# Screening of niobium-doped crystals that contain oxygen for a target change in volume per atom

The task is to find which of 13 niobium-doped crystals that contain oxygen has a change in volume per atom of −0.69 %, within 0.09 %. The change in volume per atom is calculated for one candidate at a time with PBEsol in VASP. Values of distance to the site's neighbours for each candidate, from earlier calculations, are listed below.

| candidate | crystal structure | defect | mean distance to neighbours (Å) |
|---|---|---|---|
| WMoO6 | P4cc | Nb-doped, cell of 32 atoms | 1.93 |
| Li2ZrWO6 | R3 | Nb-doped, cell of 40 atoms | 1.98 |
| LiTaO3 | R3c | Nb-doped, cell of 40 atoms | 1.99 |
| KTaO3 | cubic perovskite | Nb-doped, cell of 40 atoms | 1.99 |
| ReW2O9 | Cmmm | Nb-doped, cell of 24 atoms | 1.97 |
| MoO3 | ReO3 type | Nb-doped, cell of 32 atoms | 1.95 |
| MnWO4 | P2/c | Nb-doped, cell of 24 atoms | 2.01 |
| Ni3TeO6 | R3 | Nb-doped, cell of 40 atoms | 2.01 |
| TiMnO3 | R-3 | Nb-doped, cell of 40 atoms | 2.01 |
| Zr3SiO8 | Cmmm | Nb-doped, cell of 24 atoms | 2.06 |
| Sr2ZrTiO6 | I4/m | Nb-doped, cell of 40 atoms | 2.00 |
| ZrHf3O8 | Amm2 | Nb-doped, cell of 24 atoms | 2.00 |
| TiO | NiAs type | Nb-doped, cell of 36 atoms | 2.18 |

In earlier results for niobium-doped crystals that contain oxygen, distance to the site's neighbours and change in volume per atom mostly change in opposite directions. Candidates are chosen accordingly.

1. Nb-doped Ni3TeO6 is calculated first and gives −1.05 %.
2. Below target. Next is Nb-doped Sr2ZrTiO6, with a smaller distance to the site's neighbours (2.00 Å). Result: −0.72 %.

This crystal is the one sought, and the search ends.